Finding the biaxial strain in the (0001) plane that gives Zn2GeSnO6 (R3) the wanted volume per atom

For Zn2GeSnO6 (R3) I looked for the biaxial strain in the (0001) plane that gives a volume per atom of 10.955 Å³, accepting a deviation of up to 0.020 Å³. The calculations were done with SevenNet-0 in SevenNet 0.13.0. My runs are limited to 0, +1, +2 and +3 %.

At 0 % the result is 10.827 Å³.

It is known that stretching a crystal usually gives it more volume. The value I have is too low, so I stepped to +1 % on the appropriate side and obtained 10.945 Å³.

That meets the target within tolerance. I ended the search after two runs.